In this exercise, the biaxial strain in the (001) plane is varied until the density of MgZnO2 (P4/mmm) equals 5.18 g/cm³ within 0.01 g/cm³. The values are calculated with PW91 using VASP. Runs may be carried out at -1.2, 0, +1.2 and +2.4 %, and at no other settings.

The first run, at 0 %, gives 5.11 g/cm³.

As the value found so far is too low and stretching a crystal usually lowers its density, the search continues with −1.2 %. The result at this setting is 5.18 g/cm³.

This agrees with the target within the tolerance, and the search concludes.